Searching over the pressure for a target volume per atom in HfMoO5 (I4mm)

Our question concerns HfMoO5 (I4mm): for which pressure is its volume per atom equal to 18.00 Å³, within a tolerance of 0.05 Å³? We answer it by calculation, using the unnamed code with PBEsol. Only the settings 0, 2.5, 5 and 7.5 GPa are available for the calculations.

We begin at 0 GPa and obtain 19.05 Å³. The value so far is too high. We know that pressure lowers the volume per atom, so the next setting to try is 5 GPa. It gives 18.35 Å³. A straight line through the last two results reaches the target at about 7.5 GPa. The nearest available setting is 7.5 GPa, which gives 17.99 Å³. This is within the tolerance of the target, so the search ends here after three runs.